This section determines the strain along [0001] under uniaxial stress required for Zr2Hf2C3N (R3m) to reach a mean nearest-neighbour distance of 2.2767 Å within 0.0006 Å. All runs were performed in SIESTA 5.4.2 at the LDA level. No settings other than 0, +1, +2 and +3 % are accessible in the calculations.

The first run, at +1 %, gave 2.2725 Å.

It is known that stretching a crystal usually moves its atoms apart. Because the current value is too low, +2 % was chosen next, and it yielded 2.2763 Å.

The target of 2.2767 Å is thereby met within the tolerance, and the search was stopped.